One of 12 crystals of space group Cm that contain antimony with a band gap of 0.661 eV, within a tolerance of 0.040 eV, is sought. The candidates are calculated in turn with PBEsol, using the unnamed plane-wave code. The formation energy of each candidate is known from earlier calculations and is listed in the table below.

| candidate | formation energy (eV/atom) |
|---|---|
| AlIn4Sb2As3 | -0.160 |
| Al5In3Sb8 | -0.095 |
| Al3In3SbAs4P | -0.269 |
| AlIn4Sb2N3 | -0.091 |
| Al4SbAs3 | -0.331 |
| AlIn4Sb2P3 | -0.164 |
| In4BSb2P3 | 0.051 |
| AlGa4SbAs4 | -0.278 |
| Al2Ga2Sb3As | -0.170 |
| B4SbAsP2 | -0.043 |
| Ga3In3Sb5As | -0.105 |
| TaAl2SbO8 | -2.513 |

For crystals of space group Cm that contain antimony, a higher formation energy has mostly been found to go with a smaller band gap in earlier results, and the choice of the next candidate is guided accordingly. The first candidate is AlIn4Sb2N3, for which a band gap of 0.000 eV is obtained. To raise the result, a crystal with a lower formation energy is required, and Al4SbAs3, with -0.331 eV/atom, is selected. It gives 1.049 eV. A straight line through the last two points meets the target at a formation energy of about -0.242 eV/atom. The candidate nearest to this among those left is Al3In3SbAs4P (-0.269 eV/atom), which gives 0.635 eV. This crystal meets the target of 0.661 eV within the tolerance and is thus the one that was sought. The search required three runs.